# Screening of crystals that contain iron by mean nearest-neighbour distance

Among 13 crystals that contain iron, one with a mean nearest-neighbour distance of 2.4827 Å, within 0.0300 Å, was sought. Each candidate was calculated in turn with LAK in VASP. For all candidates the mean atomic mass was known in advance:

| candidate | mean atomic mass (u) |
|---|---|
| CaFe2AsP (I4mm) | 52 |
| MnFe (P4/mmm) | 55 |
| FeNi (CsCl type) | 57 |
| Fe2IrSn (F-43m) | 106 |
| Sr2HfFeO6 (Fm-3m) | 51 |
| Sr2FeSnO6 (Fm-3m) | 45 |
| Fe2PtSn (F-43m) | 106 |
| Sr2YFeO6 (Fm-3m) | 42 |
| Zr6FeTeS (P-6) | 85 |
| Zr6FeS2 (P-62m) | 74 |
| TiFe2Sn (Heusler) | 70 |
| FeNiSi4 (P4/mmm) | 38 |
| FeAs2 (Pnnm) | 69 |

Among crystals that contain iron, earlier results had shown that the mean nearest-neighbour distance was mostly larger where the mean atomic mass was higher. The candidates were picked with this in mind.

The calculation for CaFe2AsP, taken first, gave 2.3999 Å.

Being too low, the result pointed to a higher mean atomic mass. FeNi (57 u) was calculated next and gave 2.5062 Å.

The crystal sought had been found, after two runs.